This section asks what strain along [001] under uniaxial stress brings the volume per atom of Ba2ZrTiO6 (Fm-3m) to 13.61 Å³. A tolerance of 0.01 Å³ applies, and the calculations use PET-OMAD-S in UPET. Runs can be carried out at 0, +1, +2 and +3 %, and at no other setting.

The initial run is made at 0 % and gives 13.53 Å³.
So far the value is too low. The relevant fact is that stretching a crystal usually gives it more volume. Accordingly, +2 % is tried next. Its result is 13.68 Å³.
A linear estimate based on the two most recent runs gives about +1.1 %. The nearest setting available is +1 %, and the result there is 13.60 Å³.
This result is within the tolerance. No further run is needed.